The aim is to find the share of Ge replaced by C at which SiGe (zinc blende) has a mean nearest-neighbour distance of 2.41 Å, within 0.03 Å. Method: PET-MAD-S 1.6 in UPET 0.3.1. Runs are possible only at the following settings: 0, 25, 50, 75 and 100 %.

A run at 100 % yields 1.89 Å. Starting at the extreme setting left a value that is too low. Every remaining setting lies on one side. The next run uses 75 % and gives 1.99 Å. The last step moved toward the target but fell short. A run further on, at 50 %, gives 2.06 Å. Right direction, too short a step. The next run goes on to 0 % and gives 2.40 Å. The result lies within the tolerance, so no further run is needed.